### Finding the biaxial strain in its plane at which WMoTe4 (single layer) reaches a target mean nearest-neighbour distance

Target: a mean nearest-neighbour distance of 2.760 Å for WMoTe4 (single layer), within 0.003 Å. Setting to vary: biaxial strain in its plane. Each value is calculated with Stillinger-Weber in LAMMPS. Runs are possible only at -2, -1, 0, +1 and +2 %.

We start at 0 %. The result is 2.730 Å. We try +2 % next, because the value is too low and stretching a crystal usually moves its atoms apart. The run gives 2.760 Å. The tolerance is met, and no further run is needed.